## Finding the biaxial strain in the (0001) plane that gives AlGa2In3P6 (P3m1) the volume per atom we want

Our task is to find the biaxial strain in the (0001) plane at which AlGa2In3P6 (P3m1) has a volume per atom of 23.6 Å³, within 0.1 Å³. We shall do this by running PBEsol calculations in VASP 6.6.1. Each calculation has to use one of the settings listed here: -2.4, -1.2, 0, +1.2 and +2.4 %.

Starting at 0 %, we obtain 22.7 Å³. At the moment the value is too low. It helps to recall that stretching a crystal usually gives it more volume. Following this, we choose +2.4 %, and the result is 23.6 Å³. The result is close enough to the target value of 23.6 Å³, so no further runs are needed.